**Finding the biaxial strain in the (111) plane that gives CaO (rock salt) the wanted volume per atom**

For CaO (rock salt), the volume per atom should come to 13.474 Å³, within 0.030 Å³, and the task is to find the biaxial strain in the (111) plane that does this. Calculations are made with PBEsol in VASP 6.6.1. The setup allows runs at -1.6, -0.8, 0, +0.8 and +1.6 %, with no settings in between or beyond these.

At 0 % the result is 13.618 Å³. So far the result is too high. It is known that stretching a crystal usually gives it more volume. That points to -1.6 % as the next setting, and it gives 13.310 Å³. Linearly, the last two runs point to about -0.75 %. The run at -0.8 %, as close as the settings allow, gives 13.464 Å³. The result is within the tolerance, so no further runs are needed. The search took three runs in total.

Below is the full list of these runs, in the order in which they were run.

| strain (%) | volume per atom (Å³) |
|---|---|
| 0 | 13.618 |
| -1.6 | 13.310 |
| -0.8 | 13.464 |